Which of 10 crystals that contain tin had a maximum zone-centre phonon frequency without LO shift of 374.4 cm⁻¹, within 20.0 cm⁻¹? To find out, we calculated the maximum zone-centre phonon frequency without LO shift of one candidate at a time, using PET-OMat-S in UPET. The mean nearest-neighbour distance of each candidate was already known from earlier calculations. We listed these values in the table below.

```json
[
  {"candidate": "CdCo2SnO6", "structure": "R3", "mean nearest-neighbour distance (Å)": 1.970},
  {"candidate": "Si2SnC3", "structure": "I-4m2", "mean nearest-neighbour distance (Å)": 1.958},
  {"candidate": "CuPtSn2", "structure": "Pnnm", "mean nearest-neighbour distance (Å)": 2.660},
  {"candidate": "CsRbSnBr6", "structure": "F-43m", "mean nearest-neighbour distance (Å)": 2.941},
  {"candidate": "Si3Sn2Pb3", "structure": "Cm", "mean nearest-neighbour distance (Å)": 2.618},
  {"candidate": "SiGe3SnPbN8", "structure": "Pm", "mean nearest-neighbour distance (Å)": 1.865},
  {"candidate": "NbNi4Sn", "structure": "F-43m", "mean nearest-neighbour distance (Å)": 2.547},
  {"candidate": "ZnSn3S4", "structure": "Pm-3m", "mean nearest-neighbour distance (Å)": 2.850},
  {"candidate": "ZnSn5Se5S", "structure": "Pm", "mean nearest-neighbour distance (Å)": 2.659},
  {"candidate": "Si5Sn2", "structure": "R3m", "mean nearest-neighbour distance (Å)": 2.438}
]
```

Our choice was guided by earlier results for crystals that contain tin. In those, a larger mean nearest-neighbour distance had mostly come with a lower maximum zone-centre phonon frequency without LO shift.

The first candidate was CuPtSn2, and its maximum zone-centre phonon frequency without LO shift came out as 234.1 cm⁻¹. This was too low, so next we chose a crystal with a smaller mean nearest-neighbour distance: Si5Sn2, whose mean nearest-neighbour distance is 2.438 Å. It gave 468.3 cm⁻¹. From a linear estimate through the last two points, the target lay near a mean nearest-neighbour distance of 2.527 Å. The nearest candidate left was NbNi4Sn, with 2.547 Å. Its result was 369.6 cm⁻¹. That was close enough, and we had found the crystal we were after.